A wanted Young's modulus among crystals that contain indium

I look for a Young's modulus of 330 GPa, within 9 GPa, among 14 crystals that contain indium. Each candidate is calculated separately with PET-OMat-S in UPET 0.3.1.

Each candidate's mean nearest-neighbour distance, taken from earlier calculations, is shown below.

| candidate | mean nearest-neighbour distance (Å) |
|---|---|
| Li2InPd (F-43m) | 2.775 |
| Al2GaInSb3As (Pm) | 2.618 |
| ScAl2InN4 (R-3m) | 2.140 |
| YMgInAu (F-43m) | 3.074 |
| Ga3In3Sb2As4 (P3m1) | 2.620 |
| AlIn2AsP2 (P3m1) | 2.519 |
| Ga3In2TlSb6 (Pmm2) | 2.761 |
| AlGa2In2As5 (R3m) | 2.523 |
| Li2InBS4 (I-4) | 2.144 |
| Y4AlInN6 (P3m1) | 2.164 |
| Al2In4Sb3N3 (P3m1) | 2.339 |
| InCuTe2 (R-3m) | 2.871 |
| Y6ScInN8 (P2/m) | 2.395 |
| Ga2In2Sb3As (R3m) | 2.665 |

My choice follows earlier results for crystals that contain indium, in which the Young's modulus is mostly lower where the mean nearest-neighbour distance is larger.

Starting with Al2GaInSb3As: 67 GPa. Too low a result was obtained, and the next candidate, ScAl2InN4, was picked for its smaller mean nearest-neighbour distance of 2.140 Å. Its result is 332 GPa. Done: ScAl2InN4, with 332 GPa.